Among 11 crystals of space group P3m1, one with a maximum zone-centre phonon frequency without LO shift of 528.46 cm⁻¹ within 20.00 cm⁻¹ is searched for. Each candidate is calculated in turn with PET-OMAD-S using UPET.

The candidates are listed with their known mean atomic mass.

```json
[
  {"candidate": "Zn3TeS2", "mean atomic mass (u)": 64.64},
  {"candidate": "NbVN2", "mean atomic mass (u)": 42.97},
  {"candidate": "Au3Bi2Sb", "mean atomic mass (u)": 188.44},
  {"candidate": "Zn2Cd4Se3S3", "mean atomic mass (u)": 76.12},
  {"candidate": "Be3Cd3Se5S", "mean atomic mass (u)": 65.93},
  {"candidate": "Al5GaPN5", "mean atomic mass (u)": 25.47},
  {"candidate": "Zr3Hf3Al6C10", "mean atomic mass (u)": 49.60},
  {"candidate": "HfSi3Ge2C2", "mean atomic mass (u)": 54.00},
  {"candidate": "Zn2Cd4TeS5", "mean atomic mass (u)": 72.36},
  {"candidate": "MgZnHgTe3", "mean atomic mass (u)": 112.18},
  {"candidate": "Al4Ga2P5N", "mean atomic mass (u)": 34.69}
]
```

The choice is guided by a trend seen in earlier results for crystals of space group P3m1: as the mean atomic mass rises, the maximum zone-centre phonon frequency without LO shift mostly falls.

First, Al4Ga2P5N is calculated. Its maximum zone-centre phonon frequency without LO shift is 694.08 cm⁻¹. The result is too high. Be3Cd3Se5S, whose mean atomic mass is higher at 65.93 u, follows and gives 586.28 cm⁻¹. A linear estimate from the last two results places the target near a mean atomic mass of 82.69 u. The closest remaining candidate, Zn2Cd4Se3S3 at 76.12 u, yields 315.54 cm⁻¹. Too low. A lower mean atomic mass is chosen next, that of Zn2Cd4TeS5 (72.36 u), which yields 322.51 cm⁻¹. The search was ended without a match. From the results obtained and the rule applied in the search, the wanted crystal is expected to have a mean atomic mass between 65.93 u and 72.36 u, but none of the untried candidates falls in this range. The closest value was found for Be3Cd3Se5S, at 586.28 cm⁻¹.